To find the strain along [1-100] under uniaxial stress that gives Al2InP3 (P3m1) a volume per atom of 22.280 Å³ (within 0.020 Å³), I ran Quantum ESPRESSO 7.5 with AM05 at several settings. The calculations can only be done at -1, 0, +1 and +2 %, so those are the values to pick from.

The first run, at 0 %, gave 22.177 Å³.

The value so far is too low. We know that stretching a crystal usually gives it more volume. So I tried +1 % next. It gives 22.283 Å³. This lies within the tolerance of the target. The search took two runs.